Choosing the share of Si replaced by Ge for Si3SnO8 (C2/m) to reach a set lattice parameter a

This search looks for the share of Si replaced by Ge that brings the lattice parameter a of Si3SnO8 (C2/m) to 8.958 Å, with a tolerance of 0.020 Å, using PBEsol calculations run in ABINIT 10.8.3. The available settings for this search are 0, 33.3, 66.7 and 100 %, so the answer has to be taken from these alone.

A first calculation at 66.7 % gives a value of 8.837 Å. This is too low, and a single run does not show which way to go. A second run at 0 % gives 8.565 Å. Based on a linear estimate through the last two runs, the target should lie at about 96 %. At 100 %, the nearest available setting, the result is 8.971 Å. This lies within the tolerance, which completes the search.

All runs discussed so far are summarized in the following table, listed in the sequence in which they were carried out.

| share replaced (%) | a (Å) |
|---|---|
| 66.7 | 8.837 |
| 0 | 8.565 |
| 100 | 8.971 |